Among 9 films that contain titanium, one with an ionisation energy of 7.2 eV, within 0.1 eV, is sought. The ionisation energy is obtained with r2SCAN in the unnamed plane-wave code, one candidate per run.

Earlier calculations give the mean nearest-neighbour distance for every candidate, as shown in the following table.

```
candidate        crystal structure                     film  mean nearest-neighbour distance (Å)
BaTiAg2S4(010)                I222                    7.0 Å                               2.4274
TiO2(001)                     C2/m                   12.4 Å                               1.8509
TiRuO4(010)                   Cmmm                    6.6 Å                               1.8773
ZrTi3O8(010)                  Cmmm                    9.8 Å                               1.9114
TiGeO4(010)                   Cmmm                    9.6 Å                               1.8767
TiPtGe(110)           half-Heusler                    4.2 Å                               2.4556
Hf2Ti2SeO7(100)                  –  12 Å, Se at the surface                               1.9556
SrZrTiPbO6(100)                I-4                   11.4 Å                               2.0503
ThTi2O6(010)                  C2/m                    7.6 Å                               1.8856
```

The candidates are films that contain titanium. For such films that contain titanium, earlier results link a larger mean nearest-neighbour distance with a lower ionisation energy in most cases. The choice relies on this link. The first calculation, for TiPtGe(110), yields an ionisation energy of 4.3 eV. Since the value is below the target, a crystal with a smaller mean nearest-neighbour distance is chosen next. This is TiO2(001) (1.8509 Å), which gives 7.2 eV. This crystal is the one that was looked for, and the search ends here.